Goal: find the pressure at which InAgO2 (R-3m) has an elastic constant C11 of 190 GPa, within 3 GPa. We use PBEsol calculations in Quantum ESPRESSO. Values are available at 0, 4, 8 and 16 GPa. Other settings have no entries.

We start at 0 GPa. This gives 173 GPa. The first run used a setting at one end of the range. Its result was too low. Only settings on one side are left. The next run uses 4 GPa and gives 191 GPa. The target is met within the tolerance. The search ends after two runs. Interpolating between the runs gives about 3.78 GPa for exactly 190 GPa.